## Search over biaxial strain in the (001) plane for a chosen in-plane stress of InBSbAs (Pmm2)

We want the biaxial strain in the (001) plane at which InBSbAs (Pmm2) has an in-plane stress of −0.431 GPa, to within 0.080 GPa. To find it we run PBEsol in VASP 6.6.1 at several settings. Only -1, -0.5, +0.5 and +1 % are available as settings for a run.

A first calculation at +1 % yields 0.735 GPa. The value so far is too high. Since more stretching needs more tensile stress, the next setting to try is +0.5 %, which gives 0.460 GPa. A linear estimate from the last two runs points to about −1.12 %. We run at the closest available setting, −1 %, and get −0.936 GPa. Fitting a straight line to the last two runs gives an estimate of about −0.46 %. We take −0.5 %, as close as we can get, and obtain −0.476 GPa. That is within the tolerance, so the search ends here.